### Finding a crystal with a given band gap among crystals of space group R-3m

Among 12 crystals of space group R-3m, which one has a band gap of 0.28 eV, within 0.05 eV? To answer this, we calculate the band gap with WC in FLEUR, one candidate after another. The structures used here come from an earlier relaxation with PBE.

For every candidate, the mean atomic mass is already known. The table lists it.

| candidate | mean atomic mass (u) |
|---|---|
| FeNiSi4 | 38 |
| ZnPbTe2 | 132 |
| MgZn4O5 | 37 |
| YAl4N5 | 27 |
| ZnSnN2 | 53 |
| AlCu4 | 56 |
| Al4Ni2PtRu | 65 |
| KYF4 | 34 |
| PdPt4 | 177 |
| MgNiO2 | 29 |
| Zn4GaHgOs2 | 114 |
| MnSe | 67 |

We draw on earlier results for crystals of space group R-3m. In these, a higher mean atomic mass usually comes with a smaller band gap. The search is guided accordingly. The search starts with PdPt4, which gives 0.00 eV. The value is too low. A lower mean atomic mass is called for, so ZnPbTe2 comes next (132 u). The result is 0.00 eV. Too low. We move to a lower mean atomic mass and select Zn4GaHgOs2, with 114 u. There the value is 0.00 eV. The result lies below the target. We therefore turn to a crystal with a lower mean atomic mass: Al4Ni2PtRu, at 65 u. Its value is 0.00 eV. This is too low. The next candidate should have a lower mean atomic mass. We take AlCu4, with a mean atomic mass of 56 u. It gives 0.00 eV. The value is too low. A lower mean atomic mass is called for, so ZnSnN2 comes next (53 u). The result is 0.40 eV. This search closes without a result after six runs. Its guiding rule and the values found so far point to a mean atomic mass above 53 u and below 56 u. No candidate left untried lies in that window. The best approach was 0.40 eV, for ZnSnN2.